We want to find the share of Si replaced by Ge at which Si5SnN8 (Pm) has a volume per atom of 11.8 Å³, give or take 0.1 Å³. To find it, we run HSEsol+SOC calculations in the unnamed plane-wave code. The available settings are limited to 0, 40, 60, 80 and 100 %.

The first calculation is done at 100 %. It comes out at 12.7 Å³. The value from the first run, made at one end of the range of settings, is too high. The remaining candidates all lie on one side of it. Taking 80 % next, we get 12.4 Å³. A linear estimate from the last two runs points to about 40 %. The nearest setting we can use is 40 %, and it gives 11.8 Å³. That is within the tolerance, so the search ends here.